### The electron affinity of films with (11-20) faces and the search for a set value

The search covers 11 films with (11-20) faces. Target: an electron affinity of 4.22 eV, within 0.10 eV. Each run is one HSE06@PBE calculation in GPAW for one candidate. The crystal structures were relaxed beforehand with r2SCAN. Earlier calculations give the band gap of each candidate:

| candidate | crystal structure | film | band gap (eV) |
|---|---|---|---|
| MgCd2Te2Se(11-20) | P3m1 | 4.5 Å | 3.0 |
| NaCNO(11-20) | R3m | 6.9 Å | 5.9 |
| NaBiF4(11-20) | R-3m | 6.0 Å | 5.2 |
| In3AsP2(11-20) | P3m1 | 6.3 Å | 1.2 |
| ZnCdHgTe3(11-20) | P3m1 | 6.7 Å | 1.9 |
| Cs3BrCl2(11-20) | P-3m1 | 9.9 Å | 5.0 |
| MgZnTe2(11-20) | P3m1 | 4.4 Å | 3.6 |
| AlGa4As5(11-20) | R3m | 8.1 Å | 1.7 |
| Li2S(11-20) | P6_3/mmc | 5.8 Å | 3.9 |
| MgCdS2(11-20) | R-3m | 15.2 Å | 1.8 |
| Ga3AlAs4(11-20) | P3m1 | 6.0 Å | 1.5 |

Earlier results for films with (11-20) faces show that a larger band gap mostly goes with a smaller electron affinity. This guides the choice.

We start with MgZnTe2(11-20). The result is 2.73 eV. The result is below the target. Next: a crystal with a smaller band gap, namely Ga3AlAs4(11-20) (1.5 eV). Result: 4.22 eV. That matches the target. The search stops here.